At what biaxial strain in the (100) plane is the in-plane stress of BaPI (Cc) equal to −0.327 GPa, within 0.040 GPa? PBEsol calculations in GPAW 26.7.0 give the answer. The search is limited to -2.4, -1.2, +1.2 and +2.4 %, as runs at other settings are not possible.

At −1.2 % the result is −0.166 GPa. −2.4 % comes next, because more stretching needs more tensile stress and the value so far is too high. It gives −0.353 GPa. The result lies within the tolerance, so no further run is needed.